The aim here is to find the strain along [001] under uniaxial stress at which the band gap of Ga3AlAs4 (Amm2) comes to 0.366 eV, within 0.005 eV. Each step is a PBE+D3(BJ) calculation run in VASP. The crystal structures had been relaxed beforehand with a different method, PBE. Since calculations could be done at -4.5, -3, -1.5 and 0 % only, the question must be answered among these values.

At 0 %, the starting point, the result is 0.391 eV. Too high at the outermost setting: the remaining candidates all lie on one side. Moving to -3 %, we obtain 0.330 eV. The linear estimate from the last two runs is about -1.2 %. The nearest setting we can use is -1.5 %, giving 0.366 eV. That is close enough to 0.366 eV, and the search stops after three runs.